**Tuning the mean nearest-neighbour distance of Cd3Se2S (Cmc2_1) by share of Cd replaced by Mg**

Task: find the share of Cd replaced by Mg at which the mean nearest-neighbour distance of Cd3Se2S (Cmc2_1) reaches 2.5623 Å, within 0.0040 Å. Calculations with PBEsol in VASP answer this. The available settings are 0, 33.3, 66.7, 83.3 and 100 %, and nothing in between can be run.

At 100 %, the first result is 2.4883 Å. Already at an end of the range, the first run gave a value that is too low. That leaves settings on one side only. Next is 66.7 %, which gives 2.4989 Å. Going the same way, the search continues at 0 %. Result: 2.5634 Å. That is within the tolerance of the target, so the search ends.